### Matching a target bulk modulus within crystals of space group F222

Which of 10 crystals of space group F222 reaches a bulk modulus of 118.4 GPa? A deviation of up to 5.0 GPa is accepted. The candidates are calculated one after the other, using PET-OMat-S in UPET. For each candidate, the mean nearest-neighbour distance was calculated earlier. The table below collects these values.

| candidate | mean nearest-neighbour distance (Å) |
|---|---|
| HfTiSi2Ge2 | 2.64 |
| ZrNbSi4 | 2.61 |
| TiVSi2Ge2 | 2.56 |
| ZnCdAs4 | 2.53 |
| TiVGe4 | 2.61 |
| ZnCdSb4 | 2.80 |
| VSiGe | 2.52 |
| HfNbSi4 | 2.59 |
| Mg2ZnCd2Ni | 2.67 |
| InSn5 | 3.06 |

For crystals of space group F222, earlier results link the mean nearest-neighbour distance to the bulk modulus. A larger mean nearest-neighbour distance mostly means a lower bulk modulus. Candidates are chosen accordingly. First, HfNbSi4 is tried. Its bulk modulus is 150.1 GPa. The last result is too high. A crystal with a larger mean nearest-neighbour distance is next. This is Mg2ZnCd2Ni, with a mean nearest-neighbour distance of 2.67 Å. It gives 62.0 GPa. Since the value is too low, TiVGe4 follows. Its mean nearest-neighbour distance of 2.61 Å is smaller. The calculation gives 121.7 GPa. The condition is fulfilled by this crystal. No further candidates are examined.